# A survey of films that contain hafnium for a chosen electron affinity

The task is to find, among 11 films that contain hafnium, a crystal with an electron affinity of 2.915 eV, give or take 0.100 eV. Calculations with PBE, carried out in GPAW 26.7.0, are made for one candidate after another. The band gap of every candidate is already known from earlier calculations, as the following table shows.

| candidate | crystal structure | film | band gap (eV) |
|---|---|---|---|
| HfGeTe4(110) | Cmc2_1 | 3.8 Å | 1.261 |
| HfO2(100) | P4_2/nmc | 12.6 Å | 3.543 |
| Sr2HfTiO6(100) | I4/m | 8.5 Å | 2.907 |
| ZrHfSe4(010) | P2_1/m | 5.9 Å | 0.603 |
| ZrHfO4(001) | P2_1/c | 10.8 Å | 3.534 |
| HfPtSi(110) | half-Heusler | 8.6 Å | 0.146 |
| CaHfTeO2(100) | I4mm | 3.8 Å | 1.657 |
| HfSnS4(110) | I4_1/a | 8.8 Å | 0.995 |
| Ba2HfO4(001) | I4/mmm | 6.8 Å | 2.526 |
| HfSiO4(110) | I4_1/amd | 9.4 Å | 4.404 |
| HfSn3O8(010) | Cmmm | 6.9 Å | 1.694 |

Since earlier results for films that contain hafnium show that a larger band gap mostly goes with a smaller electron affinity, the band gap of each candidate serves as a guide in choosing which one to try.

Our first calculation is for HfO2(100), and it returns an electron affinity of 1.925 eV.

Because the last value is too low, the next candidate should have a smaller band gap. Sr2HfTiO6(100), at 2.907 eV, is chosen and yields 3.112 eV.

Since the value lies above the target, we turn to a crystal with a larger band gap, namely ZrHfO4(001) with 3.534 eV, and obtain 2.965 eV.

Because this result meets the target of 2.915 eV within the tolerance, this crystal is the one the search was after.